**Finding the share of Se replaced by S that gives Ag4TeSe5 (I4/m) the wanted reflectance at 589 nm**

At which share of Se replaced by S does the reflectance at 589 nm of Ag4TeSe5 (I4/m) reach 56.5 %, within 0.6 %? To answer this, we ran PBEsol calculations in VASP 6.6.1. The available runs cover 0, 40, 60, 80 and 100 %, and nothing in between or beyond.

We start at 100 %, which gives 50.9 %.
At the end of the range, the first run gave a value that is too low. That leaves settings on one side only. Next is 60 %, which gives 56.1 %.
That result is within the tolerance, which ends the search.